# Matching a wanted formation energy across crystals of space group Cm that contain gallium

Calculations with PBEsol in VASP 6.6.1, one candidate at a time, look for a formation energy of -0.1908 eV/atom within 0.0200 eV/atom among 13 crystals of space group Cm that contain gallium. Candidates and their known mean atomic mass:

```
candidate     mean atomic mass (u)
AlGa4SbAs2P2                  63.9
ScGaN2                        35.7
Al2Ga2SbN3                    44.6
YAl2Ga2InAs6                  70.6
Y2GaIn3N6                     56.3
GaInBiAs                     117.1
AlGaAsP                       50.7
AlGa3GeSb2Te                  85.0
Ga5SbAs3P                     72.6
AlGa5P4N2                     44.0
Ga5BP3N3                      41.2
CsRbGa6                       79.6
GaIn3Sb3P                    101.3
```

The search is guided by earlier results for crystals of space group Cm that contain gallium: where the mean atomic mass is higher, the formation energy is mostly higher as well.

Candidate 1 is YAl2Ga2InAs6, with a formation energy of -0.3673 eV/atom. Below the target, so a higher mean atomic mass is tried next. AlGa3GeSb2Te, at 85.0 u, gives -0.1309 eV/atom. By a straight line through the last two results, the target lies near a mean atomic mass of 81.4 u. CsRbGa6, at 79.6 u, comes nearest and gives -0.1865 eV/atom. Close enough to -0.1908 eV/atom, so this is the crystal sought.